At what share of Al replaced by Ti does the longitudinal speed of sound of AlN (rock salt) reach 10.450 km/s, within 0.090 km/s? We answer this with r2SCAN calculations in VASP. Runs are limited to 0, 25, 50, 75 and 100 %, and no intermediate settings are available.

Starting at 100 %, we obtain 10.255 km/s.

A value that is too low at the outermost setting leaves only one direction for the search. The next run therefore used 50 %, and the value obtained was 10.700 km/s.

From the last two runs, a linear estimate puts the target at roughly 78 %. The run at 75 %, the nearest available setting, gives 10.469 km/s.

The result is within the tolerance of the target value, so no further runs are needed.

A summary of these runs, in the order in which they were performed, is given in the following table.

```
share replaced (%),longitudinal speed of sound (km/s)
100,10.255
50,10.700
75,10.469
```